**Search over thickness of a film with (010) faces for a target ionisation energy of Cd4TeSeS2 (Cm)**

The aim is an ionisation energy of 5.89 eV for Cd4TeSeS2 (Cm), within 0.01 eV, and the thickness of a film with (010) faces needed for it is determined by calculation (PBEsol, VASP 6.6.1). For this question, results can be obtained at 4.3, 6.4, 8.6 and 10.7 Å only.

A first run was made at 6.4 Å, giving 5.73 eV. As the value is too low and the direction could not yet be judged, a second run was carried out at 10.7 Å. A value of 5.62 eV was obtained. Since the last step moved away from the target, a run on the other side, at 4.3 Å, was made and gave 5.89 eV. This agrees with the target of 5.89 eV within the tolerance. The search is therefore completed, after three runs.